The Drude plasma energy of In (I4/mmm) as a function of biaxial strain in the (001) plane: locating a target value

Our question concerns In (I4/mmm): which biaxial strain in the (001) plane yields a Drude plasma energy of 10.441 eV within 0.008 eV? We proceed by running LDA calculations in Elk 10.4.9. Before these calculations, the structures were relaxed using PBEsol, which is not the method used for the values here. Calculations are available only at 0, +0.5, +1 and +1.5 %, so the answer has to be one of these settings.

We begin at 0 % and obtain 10.579 eV. The first run used a setting at the end of the available range, and its result was too high. Only settings on one side therefore remain, and the next to try is +0.5 %, which gives 10.539 eV. From a straight line through the two latest points, the target should lie at roughly +1.72 %. A run at +1.5 %, the nearest setting to this, yields 10.427 eV. The target lies between the results at +0.5 % and +1.5 %, so the next run is at +1 %, between the two. It gives 10.446 eV. This lies within the tolerance, so 10.441 eV counts as reached after four runs in total.

The runs described above are listed below in the order in which they were carried out.

```
strain (%)  Drude plasma energy (eV)
0                             10.579
0.5                           10.539
1.5                           10.427
1                             10.446
```